Adjusting share of Ga replaced by In to reach a set density for Sc3Al3Ga5BN12 (P31m)

Calculations with r2SCAN in VASP serve to determine the share of Ga replaced by In at which Sc3Al3Ga5BN12 (P31m) reaches a density of 5.117 g/cm³, within 0.020 g/cm³. Calculations can be carried out only at the following settings: 0, 40, 60, 80 and 100 %.

At 100 %, the first run gives 5.161 g/cm³. With the first run at the end of the available range and its result too high, all remaining candidates lie on one side. 80 % is tried next and gives 5.060 g/cm³. None of the available settings gives a result within the tolerance. The target of 5.117 g/cm³ falls between the results of the neighbouring settings 80 % and 100 %. 100 % is the closer of the two, with 5.161 g/cm³, and a straight line between both results meets the target at about 91 %.